**How we picked a crystal by its longitudinal speed of sound from crystals of three elements**

We had 13 crystals of three elements and wanted one with a longitudinal speed of sound of 2.73 km/s, give or take 0.20 km/s. Each candidate took its own PBEsol+D3 calculation in SIESTA 5.4.2, one after the other. The table below gave the volume per atom for every candidate, taken from earlier calculations.

```
candidate         structure  volume per atom (Å³)
Zn4S3O                P-43m                  17.0
SrCaS2               P4/mmm                  24.2
Rb3BrCl2              P-3m1                  36.8
In3AsP2                Imm2                  26.3
MgBe2P2               P-3m1                  13.8
Mg4SeO3               Pm-3m                  12.5
MgBe2As2              P-3m1                  15.3
Cd4TeS3                P3m1                  25.9
MgBe2N2               P-3m1                   7.5
NaClO3               P2_1/m                  13.1
KPbF3      cubic perovskite                  21.2
Zn4TeSe3              P-43m                  23.6
K3NaH4                Pm-3m                  19.8
```

For crystals of three elements, earlier results suggested that when the volume per atom was larger, the longitudinal speed of sound was mostly lower. That steered the choice.

1. First up was MgBe2As2. Its longitudinal speed of sound was 5.47 km/s.
2. It was too high, so we went for a crystal with a larger volume per atom. That was Zn4TeSe3, at 23.6 Å³, and it came out at 4.23 km/s.
3. The linear estimate from the last two results gave a volume per atom of about 33.6 Å³ for the target. Nearest among the rest was Rb3BrCl2, at 36.8 Å³, with a result of 2.84 km/s.

Rb3BrCl2 met the target with 2.84 km/s, after three runs.